The task is to find which of 10 crystals that contain iron has a maximum atomic spin moment of 3.90 μB, within 0.03 μB. The maximum atomic spin moment is calculated one candidate at a time with HSE06 in the unnamed plane-wave code. The structures were not relaxed with the same method. That step had been done with r2SCAN beforehand.

The table below lists the density of states near the Fermi level for each candidate, as known from earlier calculations.

<table>
<tr><th>candidate</th><th>structure</th><th>DOS within 0.2 eV of the Fermi level (states/eV per atom)</th></tr>
<tr><td>Al3Fe4</td><td>I4/mmm</td><td>0.300</td></tr>
<tr><td>FeNiPt2</td><td>P4/mmm</td><td>0.260</td></tr>
<tr><td>Ba2FeBiO6</td><td>Fm-3m</td><td>0.105</td></tr>
<tr><td>FeCo3Ge</td><td>Cmcm</td><td>0.143</td></tr>
<tr><td>FeSn</td><td>P6/mmm</td><td>0.313</td></tr>
<tr><td>FeCo4Ni4</td><td>I4/mmm</td><td>0.245</td></tr>
<tr><td>SrLuFe2O5</td><td>P4/mmm</td><td>0.017</td></tr>
<tr><td>AlFe6SnC2</td><td>Fm-3m</td><td>0.251</td></tr>
<tr><td>Ba2FePbO6</td><td>Fm-3m</td><td>0.093</td></tr>
<tr><td>Fe3Pt</td><td>Cu3Au type</td><td>0.680</td></tr>
</table>

A helpful pattern from earlier work on crystals that contain iron is that those with a higher density of states near the Fermi level mostly have a smaller maximum atomic spin moment. We can use that to decide which candidate to try.

For the first run I took Al3Fe4, and the result is 2.94 μB.

The result is below the target. I therefore moved to a crystal with a lower density of states near the Fermi level, namely SrLuFe2O5 (0.017 states/eV per atom), which gives 3.91 μB.

This is close enough to the target of 3.90 μB, so the search ends here, after two runs.